Here the search runs over 12 crystals that contain tantalum, seeking a Young's modulus of 144.3 GPa within 10.0 GPa. We compute one candidate at a time, with PET-OMat-S in UPET 0.3.1.

The formation energy of each candidate is known from earlier calculations and is listed below.

\begin{tabular}{lr}
\hline
candidate & formation energy (eV/atom) \\
\hline
ZrTaSi2 (Pmc2\_1) & -0.6769 \\
Hf3Ta2Si (P6\_3/mmc) & 0.0491 \\
Ta3VCrC5 (R3m) & -0.4103 \\
Ta6ZnBeGa2 (Amm2) & -0.1646 \\
TaNbMoSi6 (P222\_1) & -0.4839 \\
TaNbP2 (P-6) & -0.3857 \\
Ta2NbN3 (P-3m1) & -0.9567 \\
Ta2In3 (P4/m) & 0.2649 \\
MgTa11Si8 (P4/m) & -0.5145 \\
Ta7NbC2N2 (Pm) & -0.7440 \\
TaNb2AsP2 (Cm) & -0.8427 \\
HfTaNb2N4 (P3m1) & -1.2467 \\
\hline
\end{tabular}

The choice is guided by what earlier results show for crystals that contain tantalum, namely that a higher formation energy mostly comes with a lower Young's modulus.

The search begins with TaNbMoSi6, which gives 324.8 GPa. The value exceeds the target, so we turn to a crystal with a higher formation energy. For Hf3Ta2Si, at 0.0491 eV/atom, the result is 150.8 GPa. This result is within the tolerance of the target value, so the search stops, having needed two runs.